## Search for the pressure that gives Ge (diamond) the wanted volume per atom

For Ge (diamond), the pressure was sought at which the calculated volume per atom equals 22.171 Å³ within 0.030 Å³. All runs used LDA in SIESTA 5.4.2. Only the settings 0, 0.5, 1 and 2 GPa were accessible in the calculations.

At 0 GPa, the initial value is 22.792 Å³. The value obtained so far is too high. Since pressure lowers the volume per atom, the next run uses 1 GPa, which gives 22.472 Å³. Joining the last two runs by a straight line gives an estimate of about 1.94 GPa, and the closest setting that can be used, 2 GPa, gives 22.173 Å³. The result meets the target of 22.171 Å³ within the tolerance, which ends the search.